The search looked for a mean nearest-neighbour distance of 2.99 Å, within 0.06 Å, among 14 crystals that contain strontium. Each candidate was calculated in turn in UPET at the PET-MAD-S 1.6 level. The mean atomic mass was already known for each candidate and is listed below.

| candidate | mean atomic mass (u) |
|---|---|
| BaSrPb6 (Fm-3m) | 183.52 |
| SrTl (CsCl type) | 146.00 |
| SrAl2Ga2 (Imm2) | 56.21 |
| CsSr2AsI2 (P-6m2) | 106.15 |
| SrLaCd4 (F-43m) | 112.69 |
| SrSnSe2 (Imma) | 91.07 |
| SrTiO3 (I4/mcm) | 36.70 |
| SrTe2 (Pa-3) | 114.27 |
| BaSrMg4Sb4 (P-3m1) | 80.92 |
| SrCa3Hg2Sn2 (P-4m2) | 105.81 |
| SrAgHSe (P4/nmm) | 68.87 |
| Ba2SrTeO6 (R-3) | 58.59 |
| SrLiAlF6 (P312) | 26.17 |
| Ba2SrSO6 (Fm-3m) | 49.03 |

For crystals that contain strontium, earlier results indicated that the mean nearest-neighbour distance was mostly larger where the mean atomic mass was higher. This rule guided the search. The first candidate was SrAgHSe, whose mean nearest-neighbour distance came out as 2.65 Å. The value lay below the target, so SrSnSe2, with a higher mean atomic mass (91.07 u), followed. It gave 3.06 Å. The straight line through the last two points reached the target at a mean atomic mass near 87.28 u. The next candidate was therefore BaSrMg4Sb4, whose mean atomic mass is 80.92 u. It gave 3.00 Å. As this crystal met the target of 2.99 Å, it was taken as the result of the search.